We look for a crystal with a maximum gap near the Fermi level of 3.0 eV within 0.1 eV among 11 point defects in crystals that contain oxygen. Each candidate gets its own PBE calculation in SIESTA 5.4.2.

For each candidate, the table gives the change in volume per atom known from earlier calculations.

```
candidate,crystal structure,defect,change in volume (%)
Sr5CdO6,Pmmm,"Pb-doped, cell of 24 atoms",0.444
ZrO2,P2_1/c,"Cl-doped, cell of 24 atoms",3.755
CdHClO,P6_3mc,"N-doped, cell of 32 atoms",0.359
CdSnO3,C2/m,"Ga-doped, cell of 30 atoms",-0.328
AuBiO3,Ama2,8.33% N,-0.064
La3YO6,Cm,8.33% N,0.822
CdO,rock salt,"H-doped, cell of 32 atoms",0.533
ZnCdW2O8,P2,12.5% F,2.416
HfSn3O8,P2/m,12.5% N,1.796
SiO2,C2,"N-doped, cell of 24 atoms",1.733
InGaZnO4,R3m,"F-doped, cell of 28 atoms",2.282
```

To choose candidates, we use a trend from earlier results: among point defects in crystals that contain oxygen, a larger change in volume per atom mostly comes with a larger maximum gap near the Fermi level.

The search begins with N-doped SiO2 and obtains 4.2 eV. The value lies above the target, so the next candidate has a smaller change in volume per atom: H-doped CdO at 0.533 %, giving 0.5 eV. That is too low, so we take a crystal with a larger change in volume per atom: La3YO6 with 8.33% N, with 0.822 %. It gives 3.1 eV. That matches the target 3.0 eV within the tolerance, and the search stops at this crystal after three runs.